Task: find the pressure at which the change in volume per atom of Ga2TeSe (P-6m2) reaches −6.1 %, within 0.3 %. Each run calculates the change in volume per atom with r2SCAN+D3(BJ) in the unnamed code. Calculations can be run at 1, 2, 3 and 4 GPa and at no other settings.

At 3 GPa, the first calculation gives −8.1 %. This is too low, and one run does not show which way to go, so a second run is made at 4 GPa. It gives −9.9 %. Drawing a straight line through the last two runs puts the target at about 1.9 GPa. The run at 2 GPa, nearest to it, gives −6.0 %. That is close enough to −6.1 %, and no further runs are made.